This section describes a search among 16 crystals that contain niobium for a longitudinal speed of sound of 5.8 km/s, within a tolerance of 0.1 km/s. Each candidate was calculated in turn with PET-OMat-S as implemented in UPET. Earlier calculations give the volume per atom of every candidate. These values are collected in the table below.

```json
[
  {"candidate": "NbV2Al", "structure": "Ama2", "volume per atom (Å³)": 15.21},
  {"candidate": "Nb5VN6", "structure": "P-6m2", "volume per atom (Å³)": 10.58},
  {"candidate": "TiNb2N3", "structure": "P-3m1", "volume per atom (Å³)": 10.56},
  {"candidate": "ZrNb3Si4", "structure": "Pm", "volume per atom (Å³)": 16.07},
  {"candidate": "Hf2NbMoC4", "structure": "R3m", "volume per atom (Å³)": 11.66},
  {"candidate": "Nb2Co3Ni", "structure": "P6_3/mmc", "volume per atom (Å³)": 12.78},
  {"candidate": "NbMoN2", "structure": "P-6", "volume per atom (Å³)": 11.26},
  {"candidate": "Nb8Ru", "structure": "I4/mmm", "volume per atom (Å³)": 17.75},
  {"candidate": "LiNbO3", "structure": "R3c", "volume per atom (Å³)": 11.06},
  {"candidate": "TaNbP4", "structure": "Cm", "volume per atom (Å³)": 16.21},
  {"candidate": "Nb2C", "structure": "CdI2 type", "volume per atom (Å³)": 14.30},
  {"candidate": "Nb3AlCuMo3", "structure": "Pmm2", "volume per atom (Å³)": 16.21},
  {"candidate": "Ta2NbSiC2", "structure": "I4mm", "volume per atom (Å³)": 14.17},
  {"candidate": "NbAl6W", "structure": "C2/m", "volume per atom (Å³)": 15.57},
  {"candidate": "Ta3NbAsP3", "structure": "Cm", "volume per atom (Å³)": 16.38},
  {"candidate": "TaNbV2Se8", "structure": "P-1", "volume per atom (Å³)": 21.39}
]
```

The choice is guided by earlier results for crystals that contain niobium: those with a larger volume per atom mostly have a lower longitudinal speed of sound.

A first calculation for Nb3AlCuMo3 gives 5.5 km/s. The value lies below the target. A crystal with a smaller volume per atom is therefore next: NbV2Al, whose volume per atom is 15.21 Å³. It gives 5.4 km/s. Here the rule of thumb does not hold: NbV2Al moves the result away from the target. Other factors besides the volume per atom evidently matter, and the search continues. Since the result is too low, we moved to a smaller volume per atom and calculated Ta2NbSiC2 (14.17 Å³), obtaining 5.6 km/s. Fitting a straight line to the last two results gives a volume per atom of about 13.13 Å³ for the target. The next candidate is Nb2Co3Ni (12.78 Å³), the nearest one remaining, which gives 5.7 km/s. This crystal therefore meets the requirement, and no further candidates need to be calculated.